Selecting among crystals that contain cadmium by effective electron mass

The search covers 11 crystals that contain cadmium and stops at one whose effective electron mass is 0.35 mₑ, within 0.01 mₑ. Calculations use r2SCAN+D3(BJ) in GPAW, one candidate per run.

Earlier calculations give the band gap of each candidate, listed below.

| candidate | band gap (eV) |
|---|---|
| RbKCd2F6 (Fm-3m) | 3.821 |
| ZnCdH4O4 (P2/m) | 2.580 |
| Zn3CdCl8 (R-3m) | 4.674 |
| MgCd2SnO4 (Amm2) | 0.860 |
| ZnCd2Cl6 (P-3m1) | 4.326 |
| Zn2CdS3 (P3m1) | 2.011 |
| CdCl2 (R-3m) | 4.135 |
| CdTe (wurtzite) | 1.284 |
| BeCd2Se3 (P3m1) | 1.486 |
| MgCdPI (P3m1) | 0.839 |
| CdHgSeS (P3m1) | 0.326 |

Earlier results for crystals that contain cadmium show that those with a larger band gap mostly have a larger effective electron mass. The search uses this to choose the next candidate.

Calculation of BeCd2Se3 comes first and gives 0.14 mₑ. To raise the result, the search moves to a larger band gap, choosing RbKCd2F6 (3.821 eV). Its result is 0.46 mₑ. From the last two results, a linear estimate puts the target at about 3.018 eV in band gap. Among those left, ZnCdH4O4 is nearest at 2.580 eV, and its result is 0.35 mₑ. The value meets the target 0.35 mₑ within the tolerance, so this crystal is the result of the search.